**A target minimum direct gap among crystals of three elements**

This section searches 12 crystals of three elements for a minimum direct gap of 1.112 eV, with a tolerance of 0.080 eV. Each candidate is calculated in turn with PBEsol using the unnamed plane-wave code. The table below lists the formation energy of every candidate, taken from earlier calculations.

```json
[
  {"candidate": "CdSn5O6 (Cm)", "formation energy (eV/atom)": -1.17},
  {"candidate": "NbBiO4 (Cmc2_1)", "formation energy (eV/atom)": -2.16},
  {"candidate": "HfSiC2 (P6_3mc)", "formation energy (eV/atom)": -0.05},
  {"candidate": "ZnCd3S4 (P3m1)", "formation energy (eV/atom)": -0.67},
  {"candidate": "SrZrO3 (I4/mcm)", "formation energy (eV/atom)": -3.37},
  {"candidate": "MgZn3Se4 (Cm)", "formation energy (eV/atom)": -0.79},
  {"candidate": "Zr4SeO7 (Pmm2)", "formation energy (eV/atom)": -3.12},
  {"candidate": "Ga3InP4 (P3m1)", "formation energy (eV/atom)": -0.33},
  {"candidate": "Al4Sb3As (R3m)", "formation energy (eV/atom)": -0.17},
  {"candidate": "Ca2TeSe (P-6m2)", "formation energy (eV/atom)": -1.78},
  {"candidate": "RuPSe (P2_1/c)", "formation energy (eV/atom)": -0.54},
  {"candidate": "AlBiO3 (cubic perovskite)", "formation energy (eV/atom)": -2.10}
]
```

For crystals of three elements, earlier results indicate that the formation energy and the minimum direct gap mostly move in opposite directions: a higher formation energy tends to accompany a smaller value of minimum direct gap. The choice of candidates follows this.

For RuPSe, the first candidate, the calculation gives 0.907 eV.

This result is too low, so the next candidate has a lower formation energy: MgZn3Se4, with -0.79 eV/atom. It gives 1.449 eV.

The last two results, joined by a straight line, point to a formation energy of about -0.63 eV/atom. ZnCd3S4, with -0.67 eV/atom, is the closest remaining candidate and gives 1.169 eV.

With this result the search for a crystal matching 1.112 eV is complete.